Calculations with r2SCAN+D3(BJ) in VASP 6.6.1 are used to find the biaxial strain in the (001) plane at which the density of W4TeSe7 (Pm) comes to 9.35 g/cm³, within 0.02 g/cm³. The choice is limited to -1.6, -0.8, 0, +0.8 and +1.6 %, since these are the only settings at which runs can be made.

A first run is made at -1.6 %. It gives 9.48 g/cm³. It is known that stretching a crystal usually lowers its density. As the value obtained so far is too high, the search moves to 0 %, and the result there is 9.25 g/cm³. Following a straight line through the last two runs, the target lies near -0.70 %. The next run uses -0.8 %, the nearest setting, and gives 9.36 g/cm³. The target, 9.35 g/cm³, is reached within the tolerance, so the search ends.